# Identifying a crystal with a given effective hole mass among crystals of three elements

Using PBE in VASP, we calculate the effective hole mass of 9 crystals of three elements one by one until a value of 1.7 mₑ, within 0.1 mₑ, is found. The band gap of each candidate is known from earlier calculations and is listed in the following table.

```
candidate         structure  band gap (eV)
Ba2SnO4                Pbam          1.983
MgMn2O4                Fddd          1.058
Si4GeSn                Imm2          0.327
Li2AgF3              I4/mmm          1.127
Y2Se2S                P-6m2          0.908
SnSiO3     cubic perovskite          0.792
Al3As2P                  Cc          1.498
LuNbO4                 P2/c          3.396
SiPN3                  Amm2          1.292
```

The choice of the next candidate follows a tendency seen in earlier results for crystals of three elements, where a larger band gap mostly goes with a larger effective hole mass. The search begins with Si4GeSn. Its effective hole mass is 0.1 mₑ. The value falls short of the target, so we turn to a larger band gap and calculate Al3As2P (1.498 eV), which yields 0.3 mₑ. The result lies below the target. Moving to a larger band gap, we calculate Ba2SnO4 (band gap 1.983 eV) and find 1.7 mₑ. This crystal is therefore the one that was sought, and the search ends after three runs.